Out of 14 crystals that contain lead, one with a maximum zone-centre phonon frequency without LO shift of 556 cm⁻¹ is wanted, within 20 cm⁻¹. The maximum zone-centre phonon frequency without LO shift of each candidate is calculated separately, with PET-OMAD-S in UPET. The following table gives the volume per atom of the candidates, based on earlier calculations.

```
candidate    structure  volume per atom (Å³)
Zn2PbAsP          P4mm                 22.90
CdPb2SeS2        P-3m1                 24.36
ZrTi2PbS6       P4/mmm                 19.48
K2PbAs2           Ibam                 34.79
Pb3BiN           Pm-3m                 25.63
Cd3Pb3B2C2       P-6m2                 19.11
GePb2C            P3m1                 24.60
CdSnPbTe3         I4mm                 30.51
La3Ga2TlPb3         P3                 27.61
MgPb4Te2Se3        R3m                 28.66
GePb6C5           Pmm2                 20.07
Cu2HgPbTe4       I-42m                 30.42
HfPbO3            P4mm                 14.04
Ag2PbAsP          P4mm                 23.44
```

In earlier results for crystals that contain lead, the volume per atom and the maximum zone-centre phonon frequency without LO shift mostly move in opposite directions, so that a larger volume per atom tends to mean a lower maximum zone-centre phonon frequency without LO shift. The candidates are picked with this in mind.

The first candidate is La3Ga2TlPb3, and its maximum zone-centre phonon frequency without LO shift comes out at 147 cm⁻¹.

That is too low. A candidate with a smaller volume per atom is needed, so Cd3Pb3B2C2 (19.11 Å³) comes next and gives 491 cm⁻¹.

The result is below the target. We therefore move to a crystal with a smaller volume per atom, namely HfPbO3 (14.04 Å³), which gives 543 cm⁻¹.

The search ends with HfPbO3, whose value of 543 cm⁻¹ meets the target after three runs.